Here we search for the strain along [100] under uniaxial stress at which the mean nearest-neighbour distance of Ga2InSb2P (Imm2) equals 2.622 Å to within 0.001 Å, using PBE in CP2K 2026.2. The workflow supports runs at 0, +0.8, +1.6 and +2.4 % and at no other settings.

To begin with, we calculate at 0 % and get 2.610 Å. So far the result is too low. We know that stretching a crystal usually moves its atoms apart, and that points the search toward +1.6 %. The run with +1.6 % gave 2.619 Å. A linear estimate based on the last two runs gives about +2.13 %. The closest available choice is +2.4 %, which yields 2.622 Å. This is close enough to the target of 2.622 Å, and the search ends after three runs.